## Target net spin moment per atom of SrZrFe4 (F-43m): determination of the pressure

The pressure is sought at which SrZrFe4 (F-43m) has a net spin moment per atom of 1.21 μB within 0.01 μB. Each run is a PBE calculation in CP2K. Settings other than 0, 4, 8, 12 and 16 GPa are not available.

First run: 0 GPa, with 1.25 μB. With the first run at an extreme setting giving too high a value, the search can continue on one side only. It continues with 4 GPa, which gives 1.21 μB. This meets the target within the tolerance, and no further runs are needed.